Target for this series: a volume per atom of 17.68 Å³ for Ti2ReMoS8 (P3m1), within 0.02 Å³, by adjusting the strain along [11-20] under uniaxial stress. Calculations are done with PBE+D3(BJ) in GPAW 26.7.0. Only the settings 0, +1.2, +2.4 and +3.6 % were available for the calculations.

The initial run at +2.4 % returned 17.88 Å³. The present result is too high, and because stretching a crystal usually gives it more volume, the appropriate side of the range is clear. The next run, at +1.2 %, returned 17.78 Å³.

The last two results, joined by a straight line, indicate roughly 0.0 %. At 0 %, the closest setting, the result was 17.68 Å³. The target is thus met within the tolerance, and the search concludes.

All runs mentioned so far are summarised below, in the order they were made.

```
strain (%)  volume per atom (Å³)
2.4                        17.88
1.2                        17.78
0                          17.68
```